### Finding the right biaxial strain in the (001) plane for a chosen band gap in GaIn3P4 (Amm2)

At which biaxial strain in the (001) plane does the band gap of GaIn3P4 (Amm2) reach 0.641 eV, within 0.002 eV? Calculations with PBE in Quantum ESPRESSO 7.5 can answer this. The crystal structures were relaxed beforehand with a different method, PBEsol. Runs were possible at a fixed set of settings only. These were -1.5, -0.75, 0, +0.75 and +1.5 %.

We start at 0 %. The result is 0.629 eV. That is too low. One run does not show which way to go, so we try +0.75 %. It gives 0.612 eV.

Fitting a straight line to the last two runs gives about -0.53 %. So the next run is at -0.75 %. It gives 0.637 eV. This is closer, but not there yet. We push on to -1.5 % and get 0.641 eV. The target is reached, and the search ends after four runs.

The following table gathers the runs described above, in the order they were done.

```
strain (%),band gap (eV)
0,0.629
0.75,0.612
-0.75,0.637
-1.5,0.641
```